### Which biaxial strain in its plane gives GaSe (single layer) the mean nearest-neighbour distance we want?

I want the mean nearest-neighbour distance of GaSe (single layer) to come to 2.454 Å, within 0.001 Å, and I search for the biaxial strain in its plane that achieves this with PBEsol calculations in VASP. Runs are available at 0, +0.75, +1.5 and +2.25 % and at no other setting.

I start at 0 % and get 2.445 Å.
The current result is too low. I use the fact that stretching a crystal usually moves its atoms apart to choose the side, and run +0.75 %. The result is 2.450 Å.
A straight line through the last two runs reaches the target at about +1.35 %. The nearest setting available is +1.5 %, and it gives 2.454 Å.
This meets the target of 2.454 Å within the tolerance, and the search stops.

The following table gathers the runs described above, listed in the order I ran them.

| strain (%) | mean nearest-neighbour distance (Å) |
|---|---|
| 0 | 2.445 |
| 0.75 | 2.450 |
| 1.5 | 2.454 |